**A search among crystals of space group R3m for a chosen elastic constant C13**

We search 9 crystals of space group R3m for a crystal whose elastic constant C13 is 91.0 GPa to within 3.0 GPa. Each candidate is calculated separately with PBEsol, using VASP.

The volume per atom of each candidate is known from earlier calculations and is listed in the table below.

| candidate | volume per atom (Å³) |
|---|---|
| Sn2Pb3Se3S2 | 26.4 |
| Y2ScAlN4 | 12.0 |
| Mg2ZnCd2Te5 | 32.6 |
| MgHgS2 | 24.0 |
| Ga3In2P5 | 22.2 |
| Ga5Sb3P2 | 25.1 |
| AlGa2InSb4 | 30.3 |
| AlGa3InP5 | 21.2 |
| Zn5Te4Se | 26.8 |

We can use a trend from earlier results for crystals of space group R3m: those with a larger volume per atom mostly show a lower elastic constant C13. First, MgHgS2 is calculated, with a result of 41.0 GPa. Since the result is below the target, the next candidate should have a smaller volume per atom. We choose Y2ScAlN4 (12.0 Å³), which gives 97.1 GPa. The result is too high. Going to a larger volume per atom leads us to AlGa3InP5 (volume per atom 21.2 Å³), with a result of 41.3 GPa. The outcome of this search is negative. Based on the results in hand and on the rule that steered the choice of candidates, we expected the right crystal to have a volume per atom somewhere between 12.0 Å³ and 21.2 Å³. The remaining candidates all lie outside that range, so no further run was set up. Of the crystals computed, Y2ScAlN4 gave the nearest value, 97.1 GPa.